Searching phosphorus-doped crystals that contain selenium for a target substitution energy

Here the aim was a substitution energy of 1.575 eV, within 0.070 eV, among 10 phosphorus-doped crystals that contain selenium. Each candidate was calculated in turn at the PBEsol level in VASP.

The change in volume per atom of each candidate, known from earlier calculations, is listed in the following table.

```
candidate    crystal structure                     defect  change in volume (%)
Cu2ZnSnSe4                 I-4  P-doped, cell of 32 atoms                  -1.6
VCu3Se4                  P-43m  P-doped, cell of 32 atoms                  -0.4
Zn6TeSe3S2                P3m1  P-doped, cell of 36 atoms                  -0.9
Zn2TeSe                   P3m1  P-doped, cell of 36 atoms                  -2.3
Ba2Bi2Se3O2               C2/m  P-doped, cell of 27 atoms                  -0.9
GeSnTeSe                   R3m  P-doped, cell of 28 atoms                  -3.2
ZnHgTeSe                   R3m  P-doped, cell of 28 atoms                  -3.1
PtTeSe                    P3m1  P-doped, cell of 27 atoms                  -1.5
Bi2Se                 I4_1/amd  P-doped, cell of 24 atoms                  -0.9
ZnCd4Se2S3                 R3m  P-doped, cell of 30 atoms                  -0.2
```

Earlier results for phosphorus-doped crystals that contain selenium show that those with a larger change in volume per atom mostly have a higher substitution energy, and this trend guided the choice of candidates.

For P-doped GeSnTeSe, the first candidate, the calculated substitution energy is 0.721 eV. With the value below the target, we turned to P-doped Zn2TeSe, whose change in volume per atom is larger at -2.3 %, giving 0.768 eV. Being too low, the value calls for a larger change in volume per atom. For P-doped Zn6TeSe3S2, with -0.9 %, the result is 1.578 eV. No other candidates were needed, because this crystal meets the target of 1.575 eV within the tolerance.